Setting the strain normal to the plane of LaSb5O12 (R-3m) by varying the biaxial strain in the (0001) plane

Which biaxial strain in the (0001) plane gives LaSb5O12 (R-3m) a strain normal to the plane of 0.90 %, allowing 0.20 %? The answer comes from calculations with CHGNet 0.3.0+D3(BJ), run in the chgnet package. Runs can only be done at -2.4, -1.2, +1.2 and +2.4 %. Nothing in between is available.

The search begins at −2.4 %, with a result of 2.05 %.

The value so far is too high. Since a crystal that is stretched in a plane usually gets thinner across it, the next run moves to −1.2 %, which gives 0.98 %. With 0.98 % at −1.2 %, the target is reached.